The question is which of 8 crystals of space group R3m has a maximum zone-centre phonon frequency without LO shift of 210.7 cm⁻¹, within 9.0 cm⁻¹. The maximum zone-centre phonon frequency without LO shift is calculated with PET-OMat-S+D3(BJ) in UPET 0.3.1, one candidate at a time. Earlier calculations give the following volumes per atom for the candidates:

```
candidate   volume per atom (Å³)
In2TeSe                    32.10
AlInP2                     22.76
Al2TeSe                    27.37
Ga2TeSe                    26.99
GaSbTeSe2                  25.21
Zn7Se2S5                   20.34
ZnBe3Te2S2                 19.15
WTeS                       20.63
```

A rule of thumb from earlier work on crystals of space group R3m: where the volume per atom is larger, the maximum zone-centre phonon frequency without LO shift is mostly lower. This guides the choice here.

The first candidate is AlInP2, and its maximum zone-centre phonon frequency without LO shift comes out at 424.1 cm⁻¹. That is too high, so the next candidate should have a larger volume per atom: Al2TeSe, with 27.37 Å³. It gives 442.8 cm⁻¹. So Al2TeSe didn't follow the trend. Its result is further off, and the volume per atom is evidently not all that counts. To bring the value down, the next candidate needs a larger volume per atom. That is In2TeSe, with 32.10 Å³, which gives 207.7 cm⁻¹. So this crystal is the one, found after three runs.